Screening bromine-doped crystals that contain selenium for substitution energy

Calculations with r2SCAN+D3(BJ) in VASP, carried out for one candidate at a time, are used to find which of 15 bromine-doped crystals that contain selenium has a substitution energy of 0.554 eV within 0.060 eV. The table below lists the distance to the site's neighbours of each candidate, taken from earlier calculations.

\begin{tabular}{lrrr}
\hline
candidate & crystal structure & defect & mean distance to neighbours (Å) \\
\hline
VMoTe3Se & P3m1 & Br-doped, cell of 24 atoms & 2.6106 \\
ZrSnSeS3 & P3m1 & Br-doped, cell of 24 atoms & 2.7949 \\
MoTeSe & Pm & Br-doped, cell of 24 atoms & 2.7243 \\
Mo2TeSeS2 & P3m1 & Br-doped, cell of 24 atoms & 2.6598 \\
NbW3Se6S2 & P3m1 & Br-doped, cell of 36 atoms & 2.6341 \\
HfTiSe4 & P-3m1 & Br-doped, cell of 24 atoms & 2.7047 \\
WSnSeS3 & P3m1 & Br-doped, cell of 24 atoms & 2.6376 \\
WMo3Se4S4 & R3m & Br-doped, cell of 24 atoms & 2.6541 \\
WSeS & P-3m1 & Br-doped, cell of 24 atoms & 2.6450 \\
PtSnSe3S & P3m1 & Br-doped, cell of 24 atoms & 2.8792 \\
HfSnSeS3 & P3m1 & Br-doped, cell of 24 atoms & 2.7753 \\
W4TeSe6S & P3m1 & Br-doped, cell of 48 atoms & 2.6429 \\
ZrTiSe2S2 & P3m1 & Br-doped, cell of 24 atoms & 2.7068 \\
Sn2Se3S & P2/m & Br-doped, cell of 24 atoms & 2.9006 \\
GaTlTeSe & R3m & Br-doped, cell of 28 atoms & 2.6954 \\
\hline
\end{tabular}

For bromine-doped crystals that contain selenium, previous results show a lower substitution energy in most cases where the distance to the site's neighbours is larger. This relation directs the search. For the first candidate, Br-doped NbW3Se6S2, the calculation gives 1.018 eV. A result above the target calls for a crystal with a larger distance to the site's neighbours. The next candidate, Br-doped HfTiSe4 (2.7047 Å), gives -0.487 eV. The last two results, taken on a straight line, point to a distance to the site's neighbours of about 2.6559 Å. The closest remaining crystal, Br-doped WMo3Se4S4 with 2.6541 Å, gives 1.159 eV. A linear estimate from the last two results puts the target near a distance to the site's neighbours of 2.6727 Å. The nearest remaining candidate is Br-doped Mo2TeSeS2, at 2.6598 Å, which yields 1.138 eV. This is too high, so a crystal with a larger distance to the site's neighbours is taken next: Br-doped GaTlTeSe, whose distance to the site's neighbours is 2.6954 Å. It gives 0.555 eV. This crystal thus meets the target of 0.554 eV within the tolerance and ends the search after five runs.